For Ba3MgNb2O9 (P-3m1), we search for the pressure that gives a volume per atom of 13.059 Å³ within 0.040 Å³. The calculations use r2SCAN in VASP. Only the settings 0, 2.5, 5, 7.5 and 10 GPa are open to calculation.

The search begins at 0 GPa, where the result is 13.695 Å³.
So far the result is too high, and pressure lowers the volume per atom. The search therefore continues with 5 GPa and obtains 13.260 Å³.
A straight line through the last two runs reaches the target at about 7.3 GPa. The nearest available setting is 7.5 GPa, and it gives 13.069 Å³.
The result of 13.069 Å³ at 7.5 GPa satisfies the target, and we end the search after three runs.